Here the question is at which strain along [100] under uniaxial stress the band gap of WTeS (Cm) comes to 0.789 eV (within 0.005 eV). Calculations with PBE+D3(BJ) in the unnamed code provide the answer. Runs are available at -2.4, -1.6, -0.8 and 0 % and at no other settings.

The first run, at 0 %, gives 0.889 eV.

Because the first run was already at a limit of the range and came out too high, the remaining choices all fall on one side. -1.6 % was next in line and produced 0.823 eV.

A straight line through the last two runs reaches the target at about -2.42 %. The nearest available setting is -2.4 %, which gives 0.789 eV.

That result lies within the tolerance, and no further runs were needed. The search took three runs in total.